Which of 11 crystals that contain cadmium has a formation energy of −2.563 eV/atom, within 0.080 eV/atom? The formation energy is calculated for one candidate at a time with MACE-MPA-0 in MACE 0.3.16.

Earlier calculations provide the mean nearest-neighbour distance for every candidate, as shown below.

```
candidate    structure  mean nearest-neighbour distance (Å)
MgCdGeSnO6          R3                               1.9918
Mn3Al5CdCu3       P4mm                               2.5843
Sr3CdPtO6         R-3c                               2.2367
CdHgSbCl          P3m1                               2.7057
MgZn2CdTe4        P3m1                               2.7483
NaCdAgSiS4         I-4                               2.3363
HfCd            P4/nmm                               3.0930
CaCdSnH2          P3m1                               2.0382
CdZnS2           I-42d                               2.4159
CdHg3Te4         P-43m                               2.8808
CdAl2O4         spinel                               1.9816
```

Candidates are selected according to a trend among crystals that contain cadmium: earlier results show that a larger mean nearest-neighbour distance mostly goes with a higher formation energy.

For CaCdSnH2, the first candidate, the formation energy comes out as −0.221 eV/atom. The value is too high. CdAl2O4 is calculated next, because its mean nearest-neighbour distance of 1.9816 Å is smaller. The result is −2.576 eV/atom. The search ends here, as this crystal fulfils the requirement.